## Finding a crystal with a set Young's modulus among crystals that contain niobium

Which of 9 crystals that contain niobium has a Young's modulus of 252.83 GPa, within 6.00 GPa? I calculate the Young's modulus one candidate at a time with SevenNet-l3i5 in SevenNet 0.13.0.

For each candidate, the volume per atom is already known from earlier calculations:

| candidate | structure | volume per atom (Å³) |
|---|---|---|
| ZrHfNb2O8 | C222 | 14.13 |
| NbWC | R3m | 13.63 |
| Ba2HfNbO6 | P4/mmm | 14.62 |
| ScNbFe2Mo2 | Imm2 | 15.58 |
| Li2TaNbO6 | Pmm2 | 12.94 |
| TaNb2CO2 | Cm | 11.02 |
| NbSi7C8 | P3m1 | 10.92 |
| Ta2Nb4HgSn | Pm | 18.91 |
| Nb6InSn | Pm-3 | 19.03 |

Among crystals that contain niobium, a larger volume per atom has mostly gone with a lower Young's modulus in earlier results. This guides which candidate I try next.

I start with ZrHfNb2O8, which gives 75.92 GPa. Too low. I pick NbSi7C8, with a smaller volume per atom of 10.92 Å³, and get 261.48 GPa. Drawing a straight line through the last two points, I expect the target at a volume per atom of roughly 11.07 Å³. I pick TaNb2CO2 (11.02 Å³) and get 256.79 GPa. This is the crystal I was looking for, so the search ends here.